### Finding the pressure at which ZrIn2PbO6 (R32) reaches a set mean nearest-neighbour distance

Using PET-OMat-S in UPET, runs at several settings of pressure are made until the mean nearest-neighbour distance of ZrIn2PbO6 (R32) lies within 0.001 Å of 2.099 Å. Only the following settings are available: 0, 1.5, 3 and 4.5 GPa.

The first run, at 0 GPa, gives 2.103 Å.

So far the result is too high, and pressure usually brings the atoms closer together. This points to 3 GPa as the next setting. It gives 2.095 Å.

By a linear estimate from the last two runs, the target lies near 1.5 GPa. The closest setting available, 1.5 GPa, gives 2.099 Å.

Here the result meets the target of 2.099 Å within the tolerance, and the search is finished.